Screening crystals of three elements for a target value of mean nearest-neighbour distance

We seek, among 15 crystals of three elements, a crystal with a mean nearest-neighbour distance of 2.649 Å to within 0.020 Å. Each candidate is calculated in turn with PBE+D3(BJ), using the unnamed code.

Each candidate's mean atomic mass is known beforehand, as the following table shows.

| candidate | structure | mean atomic mass (u) |
|---|---|---|
| Ti3Te2O4 | P-3m1 | 51.42 |
| Ga2PN | P-6m2 | 46.11 |
| SnPbAs2 | R3m | 118.94 |
| Zn2SbBr | R3m | 83.11 |
| VGaTe4 | P2/m | 105.18 |
| AuBiS2 | P3m1 | 117.52 |
| GaIn3Se4 | P3m1 | 91.26 |
| HfTeSe | C2/m | 128.35 |
| Zr3SnS8 | P-3m1 | 54.07 |
| Mo4Te3Se5 | Pm | 96.79 |
| VSeS | P3m1 | 53.99 |
| TaRhTe4 | Pmn2_1 | 132.38 |
| ZnSnO3 | R-3 | 46.42 |
| PbSO | P4/nmm | 85.09 |
| Sn4Se5S3 | Cm | 80.49 |

Earlier results for crystals of three elements show that those with a higher mean atomic mass mostly have a larger mean nearest-neighbour distance as well, and this guides the choice among the candidates. The first candidate is TaRhTe4, whose mean nearest-neighbour distance comes out as 2.692 Å. This is too high, so a crystal with a lower mean atomic mass comes next: HfTeSe, whose mean atomic mass is 128.35 u. It gives 2.733 Å. With HfTeSe the result moves away from the target rather than towards it. The mean atomic mass is thus not all that matters, though it still guides the further search. Being too high, this points towards a lower mean atomic mass. The candidate AuBiS2, with a mean atomic mass of 117.52 u, gives 2.587 Å. The last two results, read as a straight line, place the target at a mean atomic mass of about 122.12 u. This points to SnPbAs2, the nearest of the remaining candidates at 118.94 u, which gives 2.666 Å. This is the crystal that was sought, and the search ends here.